## Share of Cl replaced by Br needed for the target band gap of Li6VCl8 (Fm-3m)

This report tracks a search for the share of Cl replaced by Br that brings the band gap of Li6VCl8 (Fm-3m) to 1.631 eV within 0.001 eV, using PBE in GPAW 26.7.0. Before these calculations, all structures had been relaxed with r2SCAN. Only the settings 0, 25, 50, 87.5 and 100 % are available for runs.

The first run, at 87.5 %, gives 1.437 eV. The value is too low. With one run the direction is unknown, so we try 25 %, which gives 1.631 eV. That lies within tolerance of the target of 1.631 eV. The search ends after two runs.